The question is which of 9 crystals that contain arsenic has an effective electron mass of 0.594 mₑ, within 0.010 mₑ. The effective electron mass is calculated with PBE in Quantum ESPRESSO, one candidate at a time. Known values of the minimum direct gap from earlier calculations are listed for all candidates.

| candidate | structure | minimum direct gap (eV) |
|---|---|---|
| Zn3As2O8 | C2/c | 2.357 |
| LiScAs2O7 | C2 | 3.523 |
| Al6GaAs7 | R3m | 1.192 |
| Al3Ga2As2P3 | R3m | 1.196 |
| RbCdGeAs2 | P-1 | 0.765 |
| NaBeAs | half-Heusler | 1.716 |
| Al2In3As4P | Cm | 0.449 |
| Zn2As3I | C2/c | 1.183 |
| K2CuAs | Cmcm | 1.165 |

Guide for the search: earlier results for crystals that contain arsenic. In these, the effective electron mass is mostly larger where the minimum direct gap is larger. The first candidate is RbCdGeAs2. Its effective electron mass comes out as 0.339 mₑ. The result falls short. The search moves to a larger minimum direct gap. The candidate is NaBeAs, at 1.716 eV. The result is 0.367 mₑ. The value lies below the target. So the next candidate should have a larger minimum direct gap. LiScAs2O7 is chosen, at 3.523 eV. Its result is 0.596 mₑ. The tolerance is met. This crystal is the result of the search.